The target is a lattice parameter c of 17.56 Å for Hf3Se5S (P3m1), within 0.04 Å, and the variable to adjust is the pressure. Each run was a calculation with PBE+D3(BJ) in GPAW. For this part of the report, the only settings that could be modelled were 0, 1, 2 and 4 GPa.

Starting at 0 GPa gives a value of 18.04 Å. It is known that pressure usually shortens the lattice parameters. As the result up to this point was too high, this pointed towards 1 GPa, which gave 17.76 Å. A linear estimate from the last two runs puts the target at roughly 1.7 GPa, so the next run was at 2 GPa, the closest setting available. It gives 17.55 Å. This lies close enough to the target of 17.56 Å, and the search was therefore stopped after three runs.